The target here is a bulk modulus of 477.86 GPa for C (diamond), accepted within 2.00 GPa. Runs at different values of the pressure are calculated with PBE in Quantum ESPRESSO 7.5 until one meets it. Runs are available only at the following settings: 0, 4, 8 and 12 GPa.

The first run, at 0 GPa, gives 433.47 GPa.

Because the first run was made at an extreme setting and came out too low, every remaining choice lies on one side of it. The workflow therefore moves to 4 GPa, and this run returns 448.09 GPa.

The last two results define a straight line that reaches the target at about 12.1 GPa. Since the closest setting available is 12 GPa, the next run uses it and gives 476.84 GPa.

The search is complete after three runs, because this value is within the tolerance.